Which of the crystals that contain germanium has the wanted elastic constant C11?

We search 11 crystals that contain germanium for an elastic constant C11 of 307.2 GPa, within 10.0 GPa, calculating one candidate after another with MACE-MPA-0+D3(BJ) as implemented in MACE. The formation energy of every candidate is already known from earlier calculations. The table below collects these values.

| candidate | formation energy (eV/atom) |
|---|---|
| GeSn2Se6 (P-31m) | -0.330 |
| TiZn2GeO6 (R3) | -2.145 |
| Ba2SiGeN4 (I-4) | -0.935 |
| Zn4Si3GeAs8 (P-4) | -0.150 |
| GeO2 (rutile) | -1.888 |
| Hg2GeSnP4 (I-4) | 0.052 |
| GeBiTe3 (P-31m) | -0.157 |
| TiMnIrGe (F-43m) | -0.540 |
| InGeTe3 (R-3) | -0.171 |
| Mg2SiGeN4 (I-4) | -1.037 |
| Sr2HfGeO6 (Fm-3m) | -3.106 |

For crystals that contain germanium, a higher formation energy has mostly gone along with a lower elastic constant C11 in earlier results. That trend guides which candidate to try. We begin with Hg2GeSnP4, whose elastic constant C11 comes out as 97.9 GPa. The last result is too low, which points to a crystal with a lower formation energy. For GeO2, with -1.888 eV/atom, we get 293.5 GPa. A straight line through the last two results puts the target at a formation energy of about -2.024 eV/atom. Of the remaining candidates, TiZn2GeO6 (-2.145 eV/atom) comes closest, and it gives 310.6 GPa. It therefore matches the target of 307.2 GPa, and the search is complete.